Which of 15 crystals that contain silicon has a density of 11.7 g/cm³ within 0.3 g/cm³? Candidates calculated in turn with PET-OMat-S using UPET. Known mean atomic mass for all candidates:

| candidate | mean atomic mass (u) |
|---|---|
| BaZrIr6Si4 (P6/mmm) | 124.52 |
| TaSi5C6 (P3m1) | 32.79 |
| Si3Ge4Sn (Cm) | 61.69 |
| NiPt7Si8 (Pm) | 103.06 |
| ZrRuSi2 (Pmn2_1) | 62.12 |
| Si4Ge2SnC3 (I-4m2) | 41.23 |
| Si4C (C2) | 24.87 |
| ZrHf2Si3N8 (P1) | 46.04 |
| SiGe (Iba2) | 50.36 |
| Ti3TaSi4 (Pmmm) | 54.61 |
| PtSiC (half-Heusler) | 78.39 |
| PdWSi (half-Heusler) | 106.12 |
| MgTa11Si8 (P4/m) | 111.97 |
| Mn2GaCo4Si (P4/mmm) | 55.43 |
| HfTi7Si8 (Cm) | 46.14 |

Guide for the search: in earlier results for crystals that contain silicon, density mostly rises with mean atomic mass, a higher mean atomic mass going with a higher density. ZrRuSi2 first. Result 6.7 g/cm³. Below target, so higher mean atomic mass next: PdWSi, mean atomic mass 106.12 u, gives 10.3 g/cm³. A line through the last two points gives mean atomic mass near 123.23 u. BaZrIr6Si4, at 124.52 u, is nearest. Result 12.3 g/cm³. From the last two results, linearly, target at mean atomic mass ≈ 119.00 u. MgTa11Si8 comes closest with 111.97 u and gives 11.7 g/cm³. That meets the target of 11.7 g/cm³, so this crystal is the one looked for. Stopped after four runs.